Which strain along [0001] under uniaxial stress gives BaAlBO3F2 (P-62c) the minimum direct gap we want?

For BaAlBO3F2 (P-62c), which strain along [0001] under uniaxial stress gives a minimum direct gap of 6.462 eV, within 0.005 eV? I find out by running WC calculations in SIESTA 5.4.2. Before these calculations, I relaxed the crystal structures with a different method, r2SCAN. Keep in mind that the calculations cover just -1.5, -0.75, 0, +0.75 and +1.5 %. Values in between were not computed.

I begin with +1.5 %, which yields 6.380 eV.

Because the first setting was already the last one available in its direction, a value that is too low leaves me with one side to search. I pick 0 % and obtain 6.438 eV.

By a straight line through the two most recent points, the target lies at about -0.62 %. At -0.75 %, the closest setting I can use, I get 6.464 eV.

That is within the tolerance, which ends the search.

All runs from this section appear in the table below, in the same order as I made them.

\begin{tabular}{lr}
\hline
strain (\%) & minimum direct gap (eV) \\
\hline
1.5 & 6.380 \\
0 & 6.438 \\
-0.75 & 6.464 \\
\hline
\end{tabular}